The question addressed here is which pressure gives Co3IrSi3Ge (R3) a volume per atom of 11.34 Å³, to within 0.01 Å³. Runs are carried out with PBEsol in VASP 6.6.1. Runs may be carried out at 0, 1.5, 3, 4.5 and 6 GPa, and at no other settings.

At 0 GPa, the starting point, the result is 11.62 Å³. It is known that pressure lowers the volume per atom. With the present value too high, the search therefore moves to 1.5 GPa, which returns 11.55 Å³. Fitting a straight line to the last two results puts the target at roughly 6.0 GPa. The closest setting that can be used is 6 GPa, and it gives 11.34 Å³. With this the target of 11.34 Å³ is met to within tolerance, and no further runs are needed.